We search 9 crystals of space group P-6m2 for a minimum direct gap of 1.475 eV. The tolerance is 0.060 eV. Candidates are calculated one after the other with revTPSS in VASP. Before these calculations, all structures had been relaxed with rev-vdW-DF2. The table lists the mean atomic mass of each candidate, which is already known.

```json
[
  {"candidate": "AlBN2", "mean atomic mass (u)": 16.45},
  {"candidate": "MoTeSe", "mean atomic mass (u)": 100.84},
  {"candidate": "WMoSe4", "mean atomic mass (u)": 99.28},
  {"candidate": "WMoS4", "mean atomic mass (u)": 68.01},
  {"candidate": "WMoO4", "mean atomic mass (u)": 57.30},
  {"candidate": "WMoTe4", "mean atomic mass (u)": 131.70},
  {"candidate": "ZnSnSeS", "mean atomic mass (u)": 73.78},
  {"candidate": "BN", "mean atomic mass (u)": 12.41},
  {"candidate": "WTeSe", "mean atomic mass (u)": 130.14}
]
```

In earlier results for crystals of space group P-6m2, a smaller minimum direct gap mostly comes with a higher mean atomic mass. Candidates are chosen with this in mind.

A first calculation, for BN, gives 4.581 eV. Too high, so a crystal with a higher mean atomic mass is tried: WTeSe, at 130.14 u, which gives 0.588 eV. A linear estimate from the last two results points to a mean atomic mass near 103.99 u. The closest remaining candidate is MoTeSe (100.84 u). Its result is 0.520 eV. Against expectation, MoTeSe moved the result away from the target. Mean atomic mass is only part of the picture. The search continues. Since the value is too low, we try WMoS4. Its mean atomic mass of 68.01 u is lower. The result is 1.510 eV. The tolerance is met. The search is complete after four runs.